Among 10 crystals that contain cobalt, we look for one with a net spin moment per atom of 0.60 μB, to within 0.04 μB. Candidates are calculated one after another with PBE in GPAW. The structures used here are those relaxed with PBEsol. Earlier calculations give the density of states near the Fermi level for each candidate, as listed below.

```
candidate  structure  DOS within 0.2 eV of the Fermi level (states/eV per atom)
Co2Ir         I4/mcm                                                      1.390
TiAlCo2       P4/mmm                                                      0.568
Fe3CoPt3          Cm                                                      0.924
FeCo2NiB2       Fmm2                                                      1.006
Mn3CoB4           Pm                                                      0.544
CoNiCu          Imm2                                                      1.139
Co2NiRh         P3m1                                                      1.108
FeCoPt2      Heusler                                                      1.330
CoPt            R-3m                                                      1.010
Ba2CoMoO6     P4/mmm                                                      0.372
```

Within crystals that contain cobalt, earlier results show that candidates with a higher density of states near the Fermi level mostly have a larger net spin moment per atom. The next candidate is chosen accordingly.

We start with FeCoPt2. The result is 1.40 μB. To lower the result, Mn3CoB4 is taken next, with a lower density of states near the Fermi level of 0.544 states/eV per atom. It gives 0.69 μB. A straight line through the last two results puts the target at a density of states near the Fermi level of about 0.444 states/eV per atom. Of the remaining candidates, Ba2CoMoO6 comes nearest (0.372 states/eV per atom). It gives 0.28 μB. After three runs, the search stops here. The rule and the results so far place the density of states near the Fermi level of the wanted crystal between 0.372 states/eV per atom and 0.544 states/eV per atom. No untried candidate has a density of states near the Fermi level in that range. The closest value came from Mn3CoB4, with 0.69 μB.